A search was undertaken among 10 crystals of two elements for a formation energy of 0.15 eV/atom, within 0.03 eV/atom. Candidates are treated individually, with LDA+SOC in VASP 6.6.1. Each candidate's mean atomic mass, known beforehand, is given in the following table.

| candidate | mean atomic mass (u) |
|---|---|
| AgSn2 (R-3m) | 115.1 |
| RhRu (WC type) | 102.0 |
| CuSn2 (fluorite) | 100.3 |
| ScPd3 (Cu3Au type) | 91.1 |
| TiPd3 (Cu3Au type) | 91.8 |
| MgPd3 (Cu3Au type) | 85.9 |
| IrRu (WC type) | 146.6 |
| PtRu (WC type) | 148.1 |
| AuSn2 (R-3m) | 144.8 |
| LaPd3 (Cu3Au type) | 114.5 |

Within crystals of two elements, earlier results suggest that the formation energy is mostly higher where the mean atomic mass is higher. The candidates are chosen with this in mind.

The search started from ScPd3, for which the calculated formation energy is -0.88 eV/atom. The last result is too low, so a crystal with a higher mean atomic mass was taken next: PtRu, with a mean atomic mass of 148.1 u. It gave 0.13 eV/atom. The result matches the target of 0.15 eV/atom, so this is the crystal that was looked for.